For Sn3Se2S4 (P-3m1), the biaxial strain in the (0001) plane is sought at which the density equals 4.965 g/cm³ to within 0.010 g/cm³. The runs are done with MACE-MPA-0+D3(BJ) in MACE. The available settings are limited to -1.5, -0.75, 0, +0.75 and +1.5 %.

Starting at 0 % gives a value of 5.016 g/cm³. So far the value was too high. The next setting, +1.5 %, lies on the side indicated by the fact that stretching a crystal usually lowers its density. Its result was 4.904 g/cm³. A linear estimate from the last two results puts the target near +0.68 %. The closest setting is +0.75 %, which gives 4.958 g/cm³. This is within the tolerance. The search ends after three runs.

The complete sequence of runs is given in the following table.

| strain (%) | density (g/cm³) |
|---|---|
| 0 | 5.016 |
| 1.5 | 4.904 |
| 0.75 | 4.958 |